For WMo3N4 (P-3m1), the biaxial strain in the (0001) plane is varied until the volume per atom comes to 10.758 Å³ within 0.030 Å³. Runs use Quantum ESPRESSO with PBE. The available settings are 0, +1.5, +3 and +4.5 %. Runs at other settings are not possible.

The first run, at 0 %, gives 10.114 Å³. The current value is too low. Since stretching a crystal usually gives it more volume, the next run uses +3 %, which gives 10.550 Å³. The last two runs give a linear estimate of about +4.4 %, so the next run is at +4.5 %, the nearest available setting. It gives 10.768 Å³. This is within the tolerance, so the search ends.

All runs from the steps above are collected here in the order of execution.

| strain (%) | volume per atom (Å³) |
|---|---|
| 0 | 10.114 |
| 3 | 10.550 |
| 4.5 | 10.768 |